## Tuning NiAg2Hg (C2/m) to a chosen strain normal to the plane by varying the biaxial strain in the (100) plane

We want to find the biaxial strain in the (100) plane that brings the strain normal to the plane of NiAg2Hg (C2/m) to 1.24 %, give or take 0.30 %, using PBE in VASP 6.6.1. Runs can be done at -1.6, -0.8, +0.8 and +1.6 %, but not at any setting in between or beyond.

The search begins at -1.6 %, with a result of 3.16 %. The value we have is too high, and we know that a crystal that is stretched in a plane usually gets thinner across it. That points us to +0.8 %. This run gives -1.01 %.

From a straight line through the two latest results, the target should be reached at about -0.49 %. Running at -0.8 %, the nearest option, gives 1.12 %. That is close enough to the target of 1.24 %, so the search ends after three runs.